The uniaxial stress of NbFeCoSi (F-43m) is to reach 5.347 GPa within 0.700 GPa. The strain along [110] under uniaxial stress needed is found by calculations with PBEsol in VASP. Only the settings -3, -1.5, +1.5 and +3 % are available for runs.

Run 1 at -1.5 %: -3.395 GPa. Current value: too low. Because more stretching needs more tensile stress, the search moves to +3 % and obtains 6.707 GPa. The runs at -1.5 % and +3 % bracket the target. Next, +1.5 % between them, giving 3.374 GPa. Search ended without a match. Results for the adjacent settings +1.5 % and +3 % enclose 5.347 GPa but are outside tolerance. +3 % comes closest with 6.707 GPa, and a straight line between the two crosses the target near +2.4 %.